The task is to find the pressure that brings the Fermi velocity of HgSe (rock salt) to 6.285 ×10⁵ m/s within 0.040 ×10⁵ m/s. To this end, calculations were performed with mBEEF in VASP. Calculations can be carried out only at the following settings: 0, 1.5, 3, 4.5 and 6 GPa.

The initial run was made at 6 GPa and produced 7.124 ×10⁵ m/s. The first run used the setting at one end of the range, and its value came out too high. That leaves only the settings on one side, so 3 GPa is tried next. It gives 6.721 ×10⁵ m/s. A linear estimate from the last two results places the target at about -0.2 GPa. The run was made at 0 GPa, the closest setting available, and yielded 6.265 ×10⁵ m/s. This lies within the tolerance of the target, and the search is concluded after three runs.